Problem: at which number of layers does the energy above the bulk of GeSe (R3m) reach 0.901 J/m², within 0.030 J/m²? We answer this with rev-vdW-DF2 calculations in VASP. Calculations are available only at the following settings: 1, 2, 3 and 5 layers.

A first calculation at 2 layers returns 0.724 J/m².

The value is too low, but one result does not show the direction. A second run at 1 layer gives 0.488 J/m².

The value moved away from the target. Going to the other side, to 3 layers, yields 0.895 J/m².

Since this result is within the tolerance of the target, no further run is needed.

All of the runs discussed in the steps above are summarised in the table that follows, in the order they were made.

```
layers  energy above the bulk (J/m²)
2                              0.724
1                              0.488
3                              0.895
```